The aim is to determine the biaxial strain in the (001) plane at which the mean nearest-neighbour distance of Ga2InBAs4 (Pm) reaches 2.305 Å to within 0.002 Å. The question is addressed through calculations with PBEsol in VASP. Runs were possible at 0, +1.2, +2.4 and +3.6 % only, and the discussion below is confined to these settings.

A first run is made at 0 %, yielding 2.293 Å. At +2.4 %, the calculation gives 2.319 Å. This setting was selected because the preceding value was too low and because stretching a crystal usually moves its atoms apart. A straight line through the last two results reaches the target at about +1.1 %. The nearest available setting is +1.2 %, which gives 2.306 Å. This is sufficiently close to the target value of 2.305 Å, and the search ends here.